Tuning the band gap of MgAl2S4 (Pnma) by biaxial strain in the (010) plane

Target: band gap of MgAl2S4 (Pnma) equal to 2.903 eV, tolerance 0.009 eV. Variable: biaxial strain in the (010) plane. Method: PBEsol. Program: GPAW. Runs are available only at the following settings: 0, +0.75, +1.5 and +2.25 %.

Run 1, at 0 %: 2.934 eV. The first run used a setting at one end of the available range and gave a value above the target. Only settings on one side remain. The next run uses +0.75 % and gives 2.898 eV. The search is terminated: the tolerance is satisfied after two runs. Between the calculated points, 2.903 eV would be reached near +0.646 %, as obtained by interpolation.